Consider CdTe (zinc blende). Calculations with Stillinger-Weber in LAMMPS are used to find the strain along [001] under uniaxial stress at which its transverse strain equals 0.93 %, to within 0.09 %. We are restricted to the settings -3, -1.5, +1.5 and +3 %, and no other runs can be performed.

Starting at −1.5 %, we find 0.47 %.

So far the value is too low. Since a crystal that is stretched in one direction usually shrinks across it, the next setting should lie on the side that corrects this, and we therefore try −3 %, which gives 0.96 %.

That is close enough to 0.93 % to meet the tolerance, and the search is therefore finished.